Adjustment of share of As replaced by Sb to reach a target volume per atom in ZnAlAsSe (R3m)

The question considered here is the share of As replaced by Sb at which ZnAlAsSe (R3m) attains a volume per atom of 22.9 Å³, with a tolerance of 0.2 Å³. Calculations with HSE06, carried out in the unnamed plane-wave code, are used to answer it. Calculations are available only at 0, 33.3, 66.7 and 100 %.

At 66.7 %, the starting point, the calculation gives 25.2 Å³. The value is higher than the target. To establish which way to proceed, a second calculation is performed at 33.3 %, which yields 24.1 Å³.

The last step moved the value in the right direction but not far enough. The next run is at 0 %, further along, and gives 23.0 Å³. This satisfies the tolerance. The search therefore ends, having required three runs in total.